There are 15 crystals that contain silver to choose from. We look for one with a band gap of 2.19 eV, within 0.08 eV. The band gap is calculated with HISS in the unnamed code, one candidate at a time. The structures used here come from an earlier relaxation with HSE06. Each candidate comes with a known mean atomic mass. Here are the values.

```
candidate       structure  mean atomic mass (u)
Al6Ag2As3PTe4        Fmm2                 71.49
GaAg2BS4              I-4                 53.06
CdCuAgSiTe4           I-4                102.79
Al3AgAsPTe2    I2_12_12_1                 68.74
CuAgHgSiTe4           I-4                113.81
MnCuAgSiTe4           I-4                 95.60
Ag2SiSe3           Cmc2_1                 80.12
AgGaS2               P3m1                 60.43
Ag2SeO4              Fddd                 51.24
ZnCuAgSiTe4           I-4                 96.91
Al3AgP2Te2          P-4m2                 63.25
AlAgHg2S4           I-42m                 83.03
InAg2BS4              I-4                 58.70
Ag3AsS4            Pmn2_1                 65.85
Al6Ag2AsP3Te4        Fmm2                 65.99
```

Earlier data on crystals that contain silver help here. In these, the band gap is mostly smaller where the mean atomic mass is higher. This tells us which candidate to try.

Ag2SiSe3 is calculated first. Its band gap is 2.03 eV.

The last result is too low. We therefore try Al6Ag2As3PTe4, whose mean atomic mass of 71.49 u is lower. This gives 1.71 eV.

The result for Al6Ag2As3PTe4 moved away from the target. This goes against the rule of thumb. So the mean atomic mass is not all that counts. We continue the search. We are below the target. Next is InAg2BS4, with a lower mean atomic mass of 58.70 u. Its result is 2.70 eV.

A linear estimate from the last two results points to a mean atomic mass near 65.29 u. The closest remaining candidate is Ag3AsS4 (65.85 u). The result is 2.17 eV.

This is the crystal we were looking for. The search stops here.